Selecting from crystals that contain zinc by their band gaps

The aim of this search is to find which of 11 crystals that contain zinc has a band gap of 2.3 eV, within 0.1 eV. The band gap is calculated with PBE in GPAW 26.7.0 for one candidate at a time. The crystal structures used here had been relaxed beforehand with r2SCAN.

Each candidate's mean atomic mass is known from the outset and is listed below.

```
candidate,structure,mean atomic mass (u)
Mg3ZnSe2S2,Cm,45
ZnGa2Te4,I-4,102
ZnCd3Te4,Pm-3m,114
Zn2CdSnTe2Se2,Cmm2,97
Mg3ZnSi2Ge2N8,P1,28
ZnPb2Te2Se,P3m1,136
HgZnTe2,R-3m,130
BaZnAsF,P4/nmm,74
Zn2Cd9HgS12,Cm,72
ZnCO3,R-3c,25
Zn5Te4Se,Imm2,92
```

Among crystals that contain zinc, earlier results show that those with a higher mean atomic mass mostly have a smaller band gap. This trend guided the choice of candidates.

As a starting point, BaZnAsF is calculated, giving a band gap of 0.3 eV.

As this is below the target, the next candidate is ZnCO3, whose mean atomic mass of 25 u is lower. Its calculation yields 3.7 eV.

A straight line through the last two results puts the target at a mean atomic mass of about 45 u. Of the remaining candidates, Mg3ZnSe2S2 comes nearest, with 45 u, and it gives 2.3 eV.

The result agrees with the target of 2.3 eV within the tolerance, and the search among the crystals ends here.